Exercise: which of 13 crystals of three elements has a maximum zone-centre phonon frequency without LO shift of 987.72 cm⁻¹, within 20.00 cm⁻¹? The maximum zone-centre phonon frequency without LO shift is calculated with PBEsol in GPAW, one candidate at a time. The table lists the mean nearest-neighbour distance for each candidate. These values come from earlier calculations.

| candidate | structure | mean nearest-neighbour distance (Å) |
|---|---|---|
| Mg4Se3S | P-43m | 2.5053 |
| CaAuAs | P6_3/mmc | 2.7633 |
| Li2CuSn | F-43m | 2.6982 |
| Al3AsP2 | P3m1 | 2.3844 |
| KBiF4 | R-3m | 2.3724 |
| NbBiO4 | Cmmm | 2.0320 |
| NbMoB4 | P6/mmm | 1.9844 |
| WTeO6 | P4mm | 1.8586 |
| VNiSi | half-Heusler | 2.3517 |
| Al4AsP3 | P-4m2 | 2.3864 |
| AuSiAs | half-Heusler | 2.6701 |
| LiAgSe | P2_1 | 2.6359 |
| TaNbN2 | Pmm2 | 2.2083 |

Among crystals of three elements, a larger mean nearest-neighbour distance mostly goes with a lower maximum zone-centre phonon frequency without LO shift. This is known from earlier results, and it guides our choice.

The first candidate is VNiSi. Its maximum zone-centre phonon frequency without LO shift comes out as 337.66 cm⁻¹.

The result lies below the target. So we turn to WTeO6, which has a smaller mean nearest-neighbour distance of 1.8586 Å. Its value is 991.15 cm⁻¹.

This matches the target of 987.72 cm⁻¹, so this crystal is the answer.